Target density of PbTiO3 (P4mm): search over the biaxial strain in the (100) plane

At which biaxial strain in the (100) plane does PbTiO3 (P4mm) reach a density of 7.05 g/cm³, within 0.02 g/cm³? This is answered with PBE calculations in VASP 6.6.1. Only the settings -2.4, -1.2, 0, +1.2 and +2.4 % are available for calculation.

The first run, at 0 %, gives 7.16 g/cm³.

The search has so far given a value that is too high. We used the fact that stretching a crystal usually lowers its density to choose the next setting. That setting is +2.4 %. The result is 6.95 g/cm³.

A linear estimate from the last two runs places the target near +1.3 %. The run at +1.2 %, the nearest available setting, gives 7.05 g/cm³.

This result matches the target of 7.05 g/cm³ within the tolerance. The search ends here, after three runs.